The task is to find which of 11 crystals that contain cadmium has a shear modulus of 21.59 GPa, within 1.00 GPa. For this, the shear modulus of one candidate after another is calculated with MACE-MPA-0, using MACE.

For each candidate, the volume per atom has been calculated before. The values are as follows.

```
candidate     structure  volume per atom (Å³)
CdPb3Se4           C2/m                 28.43
Mg3Cd2Te2Se3        R3m                 31.12
InCdSbS             R3m                 31.25
Zn3Cd2Se4S          R3m                 25.48
ScAl2InCd2O8         Pm                 12.41
MgCdHg2Te3S          Pm                 33.74
Mg2Cd2SiGeO8       Imm2                 11.40
CdSe           wurtzite                 30.30
ZnBeCdSe3          P3m1                 23.54
Cd2SeS             R-3m                 22.25
Zn3CdSn2O8         Imm2                 12.74
```

The choice of candidates can be guided by earlier results for crystals that contain cadmium. In those, the shear modulus was mostly lower when the volume per atom was larger.

The calculation is first made for Zn3CdSn2O8, giving 46.87 GPa. This result is too high, so a crystal with a larger volume per atom is chosen next: ZnBeCdSe3, whose volume per atom is 23.54 Å³. It gives 22.18 GPa. With this crystal the target is reached, so no further candidates need to be calculated.